### Searching crystals that contain copper for a given mean nearest-neighbour distance

The question addressed here is which of 9 crystals that contain copper reaches a mean nearest-neighbour distance of 2.528 Å, allowing a deviation of 0.030 Å. Candidates were calculated singly with PBE in VASP 6.6.1. The table below lists the mean atomic mass of each candidate, which is already known.

| candidate | mean atomic mass (u) |
|---|---|
| AlCoCu2 (P-3m1) | 53 |
| CoCu5Sn6 (R-3) | 91 |
| CuAuPd3Sn (P3m1) | 116 |
| LaCuMo2O6 (P4/mmm) | 49 |
| GaCuPt (half-Heusler) | 109 |
| Al3NiCu (P-3m1) | 41 |
| CuO (wurtzite) | 40 |
| AlInCu2O4 (P-3m1) | 42 |
| Mg3Cu3As4 (P-43m) | 56 |

Within crystals that contain copper, the mean atomic mass and the mean nearest-neighbour distance have mostly risen together in earlier results, those with a higher mean atomic mass having a larger mean nearest-neighbour distance. The next candidate is chosen accordingly.

The first candidate is CuAuPd3Sn, whose mean nearest-neighbour distance comes out as 2.699 Å.

The next candidate is GaCuPt, selected for its lower mean atomic mass of 109 u, since the previous value was too high. Its result is 2.510 Å.

The result falls within the tolerance, so this crystal is the one that was looked for, and the search ends after two runs.